## Finding the pressure at which SiGe7 (Cm) reaches a target lattice parameter c

The question here is at which pressure the lattice parameter c of SiGe7 (Cm) reaches 6.847 Å, within 0.006 Å, and we answer it with PET-OMAD-S calculations in UPET. We're limited here, because the only settings available for a run are 0, 1, 2 and 4 GPa.

Beginning at 0 GPa, the result is 6.875 Å.

What we have so far is too high. Physics helps here: pressure usually shortens the lattice parameters. Following that, the next setting is 1 GPa, and it gives 6.843 Å.

That is within the tolerance of the target, so the search stops here.

Between the runs, an interpolation puts the exact value of 6.847 Å at about 0.87 GPa.